### Screening crystals that contain aluminium by minimum optical phonon frequency

Which of 16 crystals that contain aluminium has a minimum optical phonon frequency of 21.28 cm⁻¹, to within 5.00 cm⁻¹? We calculate the minimum optical phonon frequency one candidate at a time with PET-OMat-S in UPET. The bulk modulus of each candidate is known from previous calculations and is given in the table.

```
candidate     structure  bulk modulus (GPa)
AlIn7Sb5P3         P3m1                42.6
Al3Ga3Sb4As2         Cm                50.5
ScAlCdAu          F-43m                85.5
Al2CoRu          P4/mmm               180.4
YAlIn2N4             Pm               126.1
MgAl4As4Se          R3m                61.5
Al2CuAg          P4/mmm                92.3
Al2GaAs2P            Cm                69.3
Al2GaSb3           Imm2                48.4
ScAlIn2N4            Cm               136.7
Al10WMo            P312               142.6
Al6AsP5            Pmm2                79.9
Al3Ni3Ru2          Pmm2               184.2
InAlN2             R-3m               188.9
AlB5P2N4             Cm               111.7
Ti4AlCdC2         P-6m2               123.2
```

Earlier results for crystals that contain aluminium show that those with a higher bulk modulus mostly have a higher minimum optical phonon frequency. This guides the choice of candidates.

1. The first candidate is AlB5P2N4, and its minimum optical phonon frequency comes out as 139.12 cm⁻¹.
2. This is too high, so we go to a crystal with a lower bulk modulus: AlIn7Sb5P3, whose bulk modulus is 42.6 GPa. It gives 18.24 cm⁻¹.

The search ends here, since this crystal is the one sought.